**ZnGeAs2 (chalcopyrite): setting the width of the top valence band with the uniaxial strain along z**

At what uniaxial strain along z does the width of the top valence band of ZnGeAs2 (chalcopyrite) come to 1.62 eV, within 0.01 eV? Calculations with PBEsol in the unnamed plane-wave code answer this. The available settings are limited to -3, -2.25, -1.5, -0.75 and 0 %.

Our first try is at 0 %, which gives 1.50 eV. The first run already used a setting at one end of the range, and its result came out too low. That leaves only the settings on one side, so the next run uses -0.75 %, which gives 1.56 eV.

The last two runs, joined by a straight line, put the target at roughly -1.50 %. At -1.5 %, the closest setting to that, the result is 1.61 eV. This is close enough to the target, and no further runs are needed.